Search for a given electron affinity among films that contain aluminium

The aim is to identify, among 13 films that contain aluminium, a crystal whose electron affinity is 4.246 eV within 0.070 eV. Calculations with PBE+D3 in CP2K are performed on one candidate at a time. Prior to these calculations, the structures were relaxed with PBEsol. The table below lists the band gap of every candidate, taken from earlier calculations.

```
candidate,crystal structure,film,band gap (eV)
InAlN2(11-20),P3m1,8.3 Å,1.1
Al5As4P(11-20),R3m,8.0 Å,1.2
Al2Ga3P5(11-20),R3m,3.9 Å,2.0
AlN(10-10),wurtzite,5.4 Å,2.6
Al2AsP(11-20),R3m,5.9 Å,0.3
Al2InP3(11-20),P3m1,4.0 Å,2.2
Al2GaN3(110),–,"9 Å, Ga at the surface",0.4
LaAlO3(11-20),R-3c,5.4 Å,3.8
Al2GaIn3N6(010),Cm,14.9 Å,0.8
Al2SbAs(11-20),P3m1,10.4 Å,1.1
Al2PN(11-20),R3m,8.6 Å,0.7
AlInCdO4(11-20),R3m,6.6 Å,1.4
Al4InP5(11-20),R3m,7.8 Å,1.4
```

In films that contain aluminium, a larger band gap has usually been associated with a smaller electron affinity. This observation, limited to films that contain aluminium, guides the order in which candidates are examined.

The initial candidate, LaAlO3(11-20), gives a value of 2.039 eV. The value lies below the target. The next candidate is therefore InAlN2(11-20), with a smaller band gap of 1.1 eV, and its calculation yields 4.244 eV. The value lies within the tolerance of the target, and the crystal sought has been identified after two runs.